# Searching films that contain arsenic for a target ionisation energy

The candidates are 12 films that contain arsenic, and the target is an ionisation energy of 3.50 eV, within 0.08 eV. Calculations with PBEsol in the unnamed plane-wave code treat them one at a time. The following table collects the band gap of each candidate from earlier calculations.

| candidate | crystal structure | film | band gap (eV) |
|---|---|---|---|
| Sr2ZnAsP(110) | Cmc2_1 | 4.1 Å | 1.1 |
| KAg2AsO4(100) | I-42m | 8.8 Å | 0.6 |
| Ga3Sb2As(110) | Cmc2_1 | 4.1 Å | 1.5 |
| In2AsP(11-20) | R3m | 10.6 Å | 0.9 |
| BaMg2As2(11-20) | P-3m1 | 6.7 Å | 0.7 |
| In5As3P2(110) | – | 11 Å, P at the surface | 0.7 |
| GaAs(11-20) | wurtzite | 10.0 Å | 1.2 |
| LaAs2(001) | P2_1/c | 10.2 Å | 0.2 |
| AlIn4As2P3(11-20) | R3m | 4.2 Å | 1.7 |
| Al5SbAs3P(11-20) | R3m | 4.0 Å | 1.8 |
| Ga2AsN(11-20) | P3m1 | 9.0 Å | 0.2 |
| Ba2CdAs2(100) | Cmc2_1 | 9.1 Å | 0.5 |

Earlier results show a trend among films that contain arsenic: the band gap and the ionisation energy mostly rise together, so a larger band gap points to a higher ionisation energy. The candidates are chosen accordingly.

First, Ga3Sb2As(110) is calculated, giving an ionisation energy of 5.30 eV. With the result above the target, the search moves to a smaller band gap and takes Ba2CdAs2(100) (0.5 eV), which gives 3.47 eV. This is the crystal sought, and the search ends.